Screening of crystals of four elements by Young's modulus

The aim is to find, among 15 crystals of four elements, one with a Young's modulus of 50.19 GPa within 7.00 GPa. Candidates are calculated one after the other with PBEsol in VASP. Earlier calculations give the mean nearest-neighbour distance for every candidate, as shown in the following table.

```
candidate    structure  mean nearest-neighbour distance (Å)
ThZrTiO6            Cm                                1.996
K2Mg2SbAs         Imma                                3.011
Cs2Cd2I3Br3       R-3m                                3.070
Al4CN2O          I-42m                                1.911
Ca3La3CdPb        R-3m                                3.477
Cd5HgTe4Se2       P3m1                                2.727
Sc2Ag2TeSe3       Fmm2                                2.598
Sc3Al2InN6        P31m                                1.978
Mg2HfTiO6           R3                                1.966
Lu2InSbO6           R3                                2.174
Sc4Ni3PdSb4      P-43m                                2.633
K2LaScTe4         C2/m                                3.114
AlGa2SbP2         P3m1                                2.401
GaIn5SbAs5        P3m1                                2.611
ZnSnBi2O6           R3                                2.093
```

The choice is guided by earlier results for crystals of four elements, in which a larger mean nearest-neighbour distance mostly coincides with a lower Young's modulus. The search begins with Al4CN2O. Its Young's modulus is 251.05 GPa. The value is too high, so we turn to K2LaScTe4, whose mean nearest-neighbour distance is larger at 3.114 Å. Its result is 43.50 GPa. The crystal matches the target value 50.19 GPa within the tolerance, which ends the search.